What biaxial strain in the (001) plane gives Ti5NbC2N2 (C2) the mean nearest-neighbour distance we are after

The aim was a mean nearest-neighbour distance of 2.114 Å for Ti5NbC2N2 (C2), within 0.002 Å, by adjusting the biaxial strain in the (001) plane. All runs were PET-OMat-S calculations in UPET 0.3.1. The calculations can only be run at -2, -1, 0, +1 and +2 %.

To begin with I did a run at 0 % and got 2.105 Å. So far the value had come out too low. As stretching a crystal usually moves its atoms apart, the sensible next step was +1 %, and that run gave 2.115 Å. That falls within the tolerance, so no further runs were needed. Exactly 2.114 Å would, by interpolation between the runs, correspond to about +0.90 %.